For CdAuSn2 (P-3m1), we search for the biaxial strain in the (10-10) plane that gives a density of 9.482 g/cm³ within 0.020 g/cm³. The calculations use PBEsol in VASP 6.6.1. Only the settings -3, -1.5, 0, +1.5 and +3 % are open to calculation.

The search begins at 0 %, where the result is 9.280 g/cm³. The current result is too low. It is known that stretching a crystal usually lowers its density. The search accordingly steps to −1.5 %, where the value becomes 9.375 g/cm³. Drawing a straight line through the last two results, we expect the target at about −3.2 %. The nearest setting, −3 %, yields 9.474 g/cm³. This is close enough to the target of 9.482 g/cm³, which ends the search after three runs.